Calculations with LDA in VASP 6.6.1 were used to find the biaxial strain in the (001) plane that brought the strain normal to the plane of HfTiO4 (Cmmm) to 1.15 %, within 0.10 %. The runs were limited to -1.6, -0.8, +0.8 and +1.6 %. No other settings were possible.

Started at -0.8 %. Result: 0.55 %.

So far the result was too low. It is known that a crystal that is stretched in a plane usually gets thinner across it. On that basis -1.6 % was chosen next. It gave 1.14 %. The result lay within the tolerance, so the search stopped there.